Which of 8 films with (11-20) faces has an electron affinity of 4.00 eV, within 0.03 eV? To answer this, the candidates are calculated one at a time with PBE in GPAW 26.7.0. These calculations start from structures relaxed with PBEsol. The table below lists the band gap of each candidate. These values come from earlier calculations.

| candidate | crystal structure | film | band gap (eV) |
|---|---|---|---|
| CdSe(11-20) | wurtzite | 6.4 Å | 1.79 |
| AlIn2As3(11-20) | P3m1 | 8.4 Å | 1.19 |
| Al2PN(11-20) | P3m1 | 5.2 Å | 1.44 |
| Si2GeSn(11-20) | P3m1 | 8.1 Å, H-capped | 1.45 |
| Zn2PI(11-20) | P3m1 | 8.1 Å | 1.95 |
| B2PN(11-20) | R3m | 5.8 Å | 1.17 |
| Si3Ge(11-20) | P3m1 | 3.9 Å, H-capped | 3.04 |
| AlIn2Sb3(11-20) | P3m1 | 6.8 Å | 0.16 |

The choice is guided by earlier results. For films with (11-20) faces, those with a larger band gap mostly show a smaller electron affinity.

The first candidate is Al2PN(11-20). Its electron affinity comes out as 3.92 eV.

This falls short of the target. The next crystal, B2PN(11-20), has a smaller band gap of 1.17 eV. Its result is 4.00 eV.

This is the crystal that was looked for. The search ends here.